### Progress on screening crystals that contain tungsten by density of states near the Fermi level

The task is to pick out, from 11 crystals that contain tungsten, one with a density of states near the Fermi level of 0.40 states/eV per atom within 0.03 states/eV per atom. The candidates are calculated singly with SCAN in VASP 6.6.1. For the geometry, we relied on structures relaxed earlier with r2SCAN. Each candidate's mean atomic mass is known in advance, and the list is below.

| candidate | structure | mean atomic mass (u) |
|---|---|---|
| Cr3W2N5 | P-6m2 | 59.4 |
| V3W2C5 | I-4m2 | 58.1 |
| ReW3 | Immm | 184.4 |
| TiW3 | C2/m | 149.8 |
| TiNbW2Si4 | Pmm2 | 77.6 |
| AlWO4 | Cmmm | 45.8 |
| NbWSi2C4 | P3m1 | 47.6 |
| CoNi2W2Si4 | P3m1 | 72.9 |
| Zr2TaAlW4 | P4/mmm | 140.7 |
| CoPdPtW | Pmmm | 136.1 |
| Nb2WCN2 | Pm | 68.3 |

Previous calculations on crystals that contain tungsten show a pattern: where the mean atomic mass is higher, the density of states near the Fermi level is mostly higher as well. This steers our choice. We began with TiW3, whose density of states near the Fermi level comes out at 0.68 states/eV per atom. The value is too high, so we went for TiNbW2Si4, which has a lower mean atomic mass of 77.6 u. It gives 0.44 states/eV per atom. From the last two points, a straight line suggests a mean atomic mass of about 65.6 u. We picked Nb2WCN2, the closest remaining candidate at 68.3 u, and got 0.17 states/eV per atom. A linear estimate from the last two results points to a mean atomic mass near 76.2 u. The nearest remaining candidate is CoNi2W2Si4 (72.9 u), which gives 0.29 states/eV per atom. We are stopping the search at this point. Based on what we have computed and on the rule we followed, the wanted mean atomic mass lies somewhere between 72.9 u and 77.6 u. None of the candidates still untried sits in that interval. For the record, TiNbW2Si4's value of 0.44 states/eV per atom was the closest we got.